## The volume per atom of crystals of three elements and a search for a chosen value

My aim was to find a crystal among 12 crystals of three elements with a volume per atom of 21.913 Å³, allowing a deviation of 0.500 Å³. Each candidate was calculated separately with HSE06 in the unnamed code.

Before calculating anything, I listed the known mean atomic mass of every candidate.

\begin{tabular}{lrr}
\hline
candidate & structure & mean atomic mass (u) \\
\hline
SiGeO4 & F-43m & 27.45 \\
Lu2SeS & P4/mmm & 115.24 \\
BaNbO3 & cubic perovskite & 55.65 \\
SrGeO3 & cubic perovskite & 41.65 \\
NbMoN2 & P-6m2 & 54.22 \\
AlCuPt2 & I4/mmm & 120.17 \\
NbMoN2 & P-31m & 54.22 \\
BaZrO3 & cubic perovskite & 55.31 \\
AlInPt6 & P4/mmm & 164.04 \\
MgCd3S4 & P-43m & 61.22 \\
BaGeO3 & cubic perovskite & 51.59 \\
CaGeO3 & cubic perovskite & 32.14 \\
\hline
\end{tabular}

For crystals of three elements, earlier results suggest that the volume per atom is mostly larger when the mean atomic mass is higher. I used this rule to pick candidates.

The first candidate I calculated was MgCd3S4, and its volume per atom came out as 24.751 Å³. Because the result was too high, I looked for a lower mean atomic mass and chose SrGeO3 at 41.65 u. I got 10.945 Å³. From a linear estimate based on the last two results, the target should lie near a mean atomic mass of 57.20 u. The closest remaining candidate was BaNbO3, at 55.65 u, which gave 13.590 Å³. In the end, the search gave no crystal in the range I needed. My results and the search rule placed the wanted mean atomic mass between 55.65 u and 61.22 u, and none of the candidates still open to me has a value there. The nearest result I obtained belongs to MgCd3S4, with 24.751 Å³.